The search covers 10 crystals of space group R3m that contain tin. Target: a formation energy of -0.135 eV/atom, within 0.020 eV/atom. Each candidate is calculated in turn, with PET-OMat-S in UPET.

Earlier calculations supply the mean nearest-neighbour distance for each candidate. The table below gives them.

```
candidate   mean nearest-neighbour distance (Å)
Ge2SnPb                                  2.7191
Si2Ge3Sn5                                2.6102
AgAu4PdSn2                               2.8624
SiGe2Sn                                  2.4872
ZnSnSbAs                                 2.6351
Si3Ge3SnC                                2.1900
GeSn                                     2.6492
Si4GeSn3C8                               1.9484
GeSn4Te4S                                2.9721
LiSnTeSe                                 2.8703
```

Among crystals of space group R3m that contain tin, a larger mean nearest-neighbour distance mostly goes with a lower formation energy. Earlier results show this. The choice of candidate follows it.

Candidate one is Ge2SnPb. Result: 0.152 eV/atom. The value lies above the target. A candidate with a larger mean nearest-neighbour distance is needed. GeSn4Te4S, at 2.9721 Å, gives -0.260 eV/atom. A straight line through the last two results puts the target at a mean nearest-neighbour distance of about 2.8953 Å. Of the remaining candidates, LiSnTeSe comes nearest, at 2.8703 Å. It gives -0.595 eV/atom. The rule of thumb fails for LiSnTeSe. The result moved away from the target. The mean nearest-neighbour distance is only a partial guide. We are below the target, so we look for a smaller mean nearest-neighbour distance. The choice falls on AgAu4PdSn2, with 2.8624 Å, which gives -0.125 eV/atom. This is the crystal sought. The search ends after four runs.